Selecting from crystals that contain tin by formation energy

Problem: which of the 10 crystals that contain tin has a formation energy of −0.418 eV/atom, to within 0.090 eV/atom? The formation energy is calculated with SevenNet-0 in SevenNet, one candidate at a time. From earlier calculations, the mean nearest-neighbour distances of the candidates are as follows.

```
candidate    structure  mean nearest-neighbour distance (Å)
Li2AgSn2      I4_1/amd                                2.776
Mg6CdSn         P4/mmm                                3.137
ZnHgSn2O6           R3                                2.095
MgPd2Sn2        P4/nmm                                2.755
SiGe4Sn3          P3m1                                2.584
Si2GeSnO8        P-4m2                                1.651
Sc2SnO5           Cmcm                                2.057
SnC        zinc blende                                2.202
HfRhSn           P-62m                                2.738
InAg7AuSn           Pm                                2.907
```

Earlier results for crystals that contain tin show that those with a larger mean nearest-neighbour distance mostly have a higher formation energy. This guides the choice.

Starting with Mg6CdSn, the calculated formation energy is −0.090 eV/atom. The value is too high. Moving to a smaller mean nearest-neighbour distance, InAg7AuSn (2.907 Å) gives 0.019 eV/atom. The result for InAg7AuSn moved away from the target, against the rule of thumb, so the mean nearest-neighbour distance is not all that counts. The search continues. Since the value exceeds the target, we choose a smaller mean nearest-neighbour distance: HfRhSn (2.738 Å), which gives −0.566 eV/atom. The linear estimate for the mean nearest-neighbour distance is about 2.781 Å. The nearest candidate left is Li2AgSn2 (2.776 Å), giving −0.343 eV/atom. The result agrees with the target of −0.418 eV/atom within the tolerance, so this is the crystal sought.